# LiBiO3 (R-3c): choosing the pressure to reach a target mean nearest-neighbour distance

The target is a mean nearest-neighbour distance of 1.9276 Å for LiBiO3 (R-3c), with a tolerance of 0.0030 Å. We vary the pressure and calculate each setting with r2SCAN in VASP. For this question the available settings are 0, 2.5, 5 and 7.5 GPa. Intermediate values cannot be run.

We start at 5 GPa and obtain 1.9091 Å. The result so far is too low, and pressure usually brings the atoms closer together. On that basis the search continues with 0 GPa, which returns 1.9468 Å. A straight line through the last two runs reaches the target at about 2.5 GPa. The nearest available setting is 2.5 GPa, which gives 1.9274 Å. This meets the target of 1.9276 Å within the tolerance, so no further runs are needed.